Using PBEsol in VASP, we searched for the pressure that brings the electronic permittivity of NaN3 (C2/m) to 2.566, with a tolerance of 0.020. Our runs are restricted to 0, 1.5, 3, 4.5 and 6 GPa, which means any answer must come from among these points.

At 1.5 GPa, the first calculation returned 2.498. That was lower than wanted, but one run could not show which way to go, so we probed at 0 GPa as well and found 2.369. The direction turned out to be wrong, so the following run went the other way, to 3 GPa, where we found 2.577. That is close enough to the target of 2.566, and no further runs were needed. An interpolation between the runs puts the setting for exactly 2.566 at roughly 2.79 GPa.

To close this part of the report, the table below sets out each run in the order in which it was made.

| pressure (GPa) | electronic relative permittivity |
|---|---|
| 1.5 | 2.498 |
| 0 | 2.369 |
| 3 | 2.577 |